Goal: a formation energy of 0.30 eV/atom, within 0.02 eV/atom. Candidates: 10 crystals of space group C2/m that contain nitrogen. Method: rev-vdW-DF2 in VASP, one candidate per run. The table below gives the volume per atom for each candidate. The values come from earlier calculations.

| candidate | volume per atom (Å³) |
|---|---|
| FeC2N2O2 | 12.1 |
| B3AsN2 | 9.9 |
| FeTe2C2N2 | 18.3 |
| BSbN2 | 12.2 |
| MoN | 11.6 |
| GaBN2 | 11.4 |
| ScBN2 | 9.2 |
| B2SbN3 | 12.4 |
| B3SbN2 | 11.4 |
| InBN2 | 11.2 |

The rule for crystals of space group C2/m that contain nitrogen is simple. A larger volume per atom mostly comes with a higher formation energy. So volume per atom guides the search.

1. We begin with B2SbN3 and get -0.43 eV/atom.
2. Too low. Next is FeTe2C2N2, whose volume per atom is larger (18.3 Å³). The result is 0.30 eV/atom.

The result meets 0.30 eV/atom. This is the crystal we sought, found after two runs.